# Screening crystals that contain tantalum by density

Among 11 crystals that contain tantalum, we look for a density of 11.39 g/cm³, within 0.20 g/cm³. Calculations with WC in ABINIT test the candidates one after another.

We already have the mean atomic mass for all candidates:

```
candidate                 mean atomic mass (u)
TaRu (CsCl type)                           141
TaAl (Cmmm)                                104
TaFeSb (half-Heusler)                      120
TaP (WC type)                              106
TaNbP2 (Imm2)                               84
TaP (I4_1md)                               106
TaGe (zinc blende)                         127
KTaO3 (cubic perovskite)                    54
HfTaC2 (P4/mmm)                             96
TaAs (I4_1md)                              128
TaP (rock salt)                            106
```

For crystals that contain tantalum, earlier results help. When the mean atomic mass is higher, the density is mostly higher as well. The choice follows this trend.

Candidate one is TaFeSb. Its calculated density is 11.63 g/cm³. That is too high. So a crystal with a lower mean atomic mass comes next: TaP (WC type), whose mean atomic mass is 106 u. It gives 11.29 g/cm³. That is close enough to 11.39 g/cm³. The search ends after two runs.